The aim is to find the biaxial strain in the (001) plane at which the density of SnSiO4 (Pc) reaches 3.75 g/cm³, within 0.01 g/cm³. This is determined by calculations with LDA in VASP. Calculations are available only at the following settings: -2, -1, 0, +1 and +2 %.

Run 1 is made at 0 % and gives 3.83 g/cm³. It is known that stretching a crystal usually lowers its density. As the value was too high, the search moved to +1 %, and the result was 3.77 g/cm³. The direction was correct but the step too small. Continuing to +2 % gives 3.71 g/cm³. The target of 3.75 g/cm³ falls between the results for +1 % and +2 %, which are neighbouring settings. Both results miss it by more than the tolerance. The nearest is +1 %, which gives 3.77 g/cm³. On a straight line between the two, the target corresponds to roughly +1.3 %.